We search 12 crystals of space group P-6m2 that contain germanium for a c-axis product of resistivity and mean free path of 27.230 ×10⁻¹⁶ Ω m² within 1.000 ×10⁻¹⁶ Ω m², running PBEsol in the unnamed code on one candidate after another. For each candidate, the volume per atom is known from earlier calculations and appears in the following table.

| candidate | volume per atom (Å³) |
|---|---|
| TaRuGe | 15.06 |
| LaAlGe | 22.82 |
| HfGeN2 | 12.26 |
| NbRuGe | 15.09 |
| ZrWGe2 | 18.13 |
| BaAlGe | 27.48 |
| W2SiGe | 15.13 |
| VRuGe | 13.76 |
| SrCdGe | 26.96 |
| TaNbGe2 | 21.50 |
| SrMgGe | 27.46 |
| Mo2GeC | 12.69 |

Among crystals of space group P-6m2 that contain germanium, those with a larger volume per atom mostly have a larger c-axis product of resistivity and mean free path, according to earlier results. We use this to choose the next candidate.

Starting with VRuGe, we obtain 5.901 ×10⁻¹⁶ Ω m².

To raise the value, we pick a crystal with a larger volume per atom, TaNbGe2 at 21.50 Å³. It gives 8.280 ×10⁻¹⁶ Ω m².

Too low. The next choice is BaAlGe, with a larger volume per atom of 27.48 Å³, and it returns 37.883 ×10⁻¹⁶ Ω m².

From the last two results, a linear estimate gives a volume per atom of about 25.33 Å³. The closest candidate left is SrCdGe (26.96 Å³), which gives 25.795 ×10⁻¹⁶ Ω m².

Below target. Next comes SrMgGe, with a larger volume per atom (27.46 Å³), and the result is 27.189 ×10⁻¹⁶ Ω m².

This crystal fits the target of 27.230 ×10⁻¹⁶ Ω m², and the search stops here.